## Matching a target Grüneisen parameter within a set of crystals of the Cu3Au type that contain lead

We have 8 crystals of the Cu3Au type that contain lead. We want one whose Grüneisen parameter is 3.10, give or take 0.04. The Grüneisen parameter comes from PBEsol calculations in Quantum ESPRESSO, one crystal after another.

Here is the bulk modulus for each candidate, taken from earlier calculations.

```
candidate  bulk modulus (GPa)
SnPb3                      50
YPb3                       57
Ag3Pb                      88
NaPb3                      39
CaPb3                      44
Pt3Pb                     207
Pd3Pb                     161
LaPb3                      55
```

Earlier results for crystals of the Cu3Au type that contain lead give a useful rule. A higher bulk modulus mostly comes with a larger Grüneisen parameter. So the bulk modulus guides the choice.

1. The first candidate is NaPb3. Its Grüneisen parameter comes out at 1.88.
2. Too low. We move to a higher bulk modulus and pick Pt3Pb, whose bulk modulus is 207 GPa. This gives 3.13.

This is the crystal we wanted. It took two runs.